Adjustment of strain along [100] under uniaxial stress to reach a set volume per atom for Al2Ga4As3P3 (Pm)

This search determined the strain along [100] under uniaxial stress at which the volume per atom of Al2Ga4As3P3 (Pm) equalled 21.726 Å³ within 0.030 Å³, using r2SCAN in VASP 6.6.1. Calculations could be carried out only at 0, +1.2, +2.4 and +3.6 %.

Starting at +1.2 %, the calculation returned 21.670 Å³.

+3.6 % was tried next and gave 21.962 Å³. It had been chosen because the value was too low and because stretching a crystal usually gives it more volume.

The target lay between the results at +1.2 % and +3.6 %, so +2.4 %, between the two, was tried next. It gave 21.815 Å³.

No setting met the tolerance. The target of 21.726 Å³ fell between the results for the neighbouring settings +1.2 % and +2.4 %, yet both missed it. +1.2 % came closest, at 21.670 Å³. Linear interpolation between the two placed the target at about +1.7 %.